Calculations with RPBE in SIESTA 5.4.2 were run on one candidate at a time to find which of 9 crystals that contain niobium had a density of states near the Fermi level of 1.57 states/eV per atom, within 0.04 states/eV per atom. Structural relaxation had been done earlier with PBEsol, and those structures were used as input.

For each candidate, the mean atomic mass was known beforehand:

| candidate | structure | mean atomic mass (u) |
|---|---|---|
| TiNbO4 | P-4m2 | 34.1 |
| NbVCN | P4/mmm | 42.5 |
| TiNbAl2Co4 | Pmm2 | 53.8 |
| TaNb | Cmmm | 136.9 |
| BaSrZrNbO6 | F-43m | 50.5 |
| Nb3In | Pm-3n | 98.4 |
| TiTa3NbC5 | R3m | 74.4 |
| ZrHf2NbSi4 | Pmm2 | 81.7 |
| Nb3Pb | Pm-3n | 121.5 |

For crystals that contain niobium, earlier results indicated that density of states near the Fermi level mostly rose with mean atomic mass, with a higher mean atomic mass giving a higher density of states near the Fermi level. Candidates were chosen accordingly.

For the first candidate, TiNbAl2Co4, the calculated density of states near the Fermi level was 0.93 states/eV per atom. The value was too low. The search moved to a higher mean atomic mass with Nb3In (98.4 u), which gave 1.56 states/eV per atom. This crystal was within the tolerance of the target, and the search ended after two runs.